## The strain along [1-100] under uniaxial stress at which Al2O3 (R-3c) attains a given band gap

The strain along [1-100] under uniaxial stress is sought at which Al2O3 (R-3c) has a band gap of 6.04 eV, within 0.02 eV, using calculations with AM05 in SIESTA 5.4.2. The calculations start from structures relaxed earlier with r2SCAN. Runs could be performed at -1.5, 0, +1.5 and +3 % and at no other settings.

The first run, at 0 %, gives 6.20 eV. The value exceeds the target, and the way to go is not yet known. A run at +3 % gives 5.85 eV. Drawn through the last two runs, a straight line meets the target at about +1.4 %. The next run is at +1.5 %, the nearest setting, and gives 6.03 eV. This is close enough to the target, and three runs suffice.